We look for the share of Ge replaced by Sn that brings the mean nearest-neighbour distance of ZnGeO3 (Ibam) to 1.9668 Å, to within 0.0080 Å, with MACE-MPA-0 calculations run in MACE. Only 0, 25, 50, 75 and 100 % are available as settings for the runs.

The run at 0 % comes first and returns 1.8067 Å.

An extreme setting was tried first. Its result falls short of the target, which leaves settings on one side only. Next: 50 %, with 1.8668 Å.

The step was in the right direction but fell short. Continuing to 75 % gives 1.9150 Å.

The change helped but was not enough. At 100 %, further along, the result is 1.9672 Å.

The result is close enough to 1.9668 Å, and the search ends here.

Interpolation between runs puts the exact value of 1.9668 Å at about 99.8 %.